**Finding the biaxial strain in its plane that gives Bi2Te2Se (single layer) a chosen band gap**

We want the biaxial strain in its plane at which Bi2Te2Se (single layer) has a band gap of 0.766 eV, within 0.010 eV. To find it, runs are made with LDA in FLEUR. Before these calculations, the structures were relaxed with PBE. A run may be requested at 0, +1, +2 and +3 %, but not at any other setting.

We begin at 0 %, which gives 0.907 eV.

With the first setting already at the limit of the range and its result too high, every remaining candidate lies on one side. Next in line is +1 %, with a result of 0.836 eV.

Drawing a straight line through the last two results, we expect the target at about +2.0 %. The nearest setting we can use is +2 %. It gives 0.769 eV.

That is close enough to the target to count, and the search ends here.

Below, the runs just described are listed in the order in which they took place.

<table>
<tr><th>strain (%)</th><th>band gap (eV)</th></tr>
<tr><td>0</td><td>0.907</td></tr>
<tr><td>1</td><td>0.836</td></tr>
<tr><td>2</td><td>0.769</td></tr>
</table>